Among 10 crystals of space group Pmn2_1 that contain cobalt, one with a maximum zone-centre phonon frequency without LO shift of 406 cm⁻¹ (tolerance 20 cm⁻¹) is sought. Candidates are calculated one by one using PET-OMat-S in UPET 0.3.1. The mean atomic mass is already known for all candidates and is listed as follows.

\begin{tabular}{lr}
\hline
candidate & mean atomic mass (u) \\
\hline
NdCoB2 & 56 \\
TiAl2Co & 40 \\
MnCoP2 & 44 \\
InCoAgSb & 101 \\
Co2TeC & 64 \\
CoCuSn2 & 90 \\
CoPdB2 & 47 \\
FeCoB2 & 34 \\
Al2CoCu & 44 \\
CoCuGe2 & 67 \\
\hline
\end{tabular}

For crystals of space group Pmn2_1 that contain cobalt, earlier results link a higher mean atomic mass to a mostly lower maximum zone-centre phonon frequency without LO shift. The next candidate is chosen on that basis.

1. The search begins with Al2CoCu, for which the result is 370 cm⁻¹.
2. Too low. Moving to a lower mean atomic mass, TiAl2Co (40 u) is calculated and yields 394 cm⁻¹.

This crystal meets the target, and no further candidates need to be checked.